For Zn5Cd5Te8S2 (Cm), runs with Stillinger-Weber in LAMMPS were used to locate the biaxial strain in the (100) plane that gives a mean nearest-neighbour distance of 2.615 Å ± 0.001 Å. Calculations are available only at the following settings: -1, 0, +1 and +2 %.

Starting at +1 %, the value obtained is 2.624 Å. As stretching a crystal usually moves its atoms apart, and the value obtained so far was too high, the search continued with -1 %. The result was 2.604 Å. From the last two points, a linear estimate puts the target at roughly +0.1 %. The nearest setting is 0 %, where the result is 2.615 Å. With this result the target of 2.615 Å is met within the tolerance, and the search ends.